We search among 9 crystals of the CsCl type for one with a shear modulus of 32.27 GPa within 4.00 GPa, computing one candidate after the other with MEAM in LAMMPS.

From earlier calculations we already know the volume per atom of every candidate. The table collects these values.

```
candidate,volume per atom (Å³)
MnCo,11.4
AlPt,14.0
YMg,26.6
AlNi,11.9
ZrAg,20.2
AlCo,11.7
TiCo,12.5
FeCo,11.7
LiMg,19.8
```

Among crystals of the CsCl type, a larger volume per atom mostly goes with a lower shear modulus, according to earlier results. This guides our choice of candidates. The first candidate is TiCo, and its shear modulus comes out as 110.51 GPa. Too high, so we turn to a larger volume per atom and pick YMg (26.6 Å³). The result is 22.26 GPa. The value lies below the target, so the next candidate has a smaller volume per atom: ZrAg at 20.2 Å³, giving 30.42 GPa. ZrAg meets the target with 30.42 GPa, after three runs.